The question is which strain along [010] under uniaxial stress gives Zr2TiNiSi4 (Pm) a volume per atom of 15.293 Å³, within a tolerance of 0.007 Å³. Each step is a calculation with r2SCAN, carried out in the unnamed plane-wave code. Because runs can only be performed at -3, -2, -1 and 0 %, the question comes down to choosing among these settings.

A first calculation at 0 % yields 15.444 Å³. So far the result is too high. Physics offers a guide here: stretching a crystal usually gives it more volume. Following that hint, the next run uses −1 % and yields 15.392 Å³. A linear estimate from the last two runs points to roughly −2.9 %, so the next run uses the nearest available setting, −3 %, and yields 15.295 Å³. That is within the tolerance, so the search ends there, after three runs.

The following table brings all of the runs together, keeping the order in which they were done.

| strain (%) | volume per atom (Å³) |
|---|---|
| 0 | 15.444 |
| −1 | 15.392 |
| −3 | 15.295 |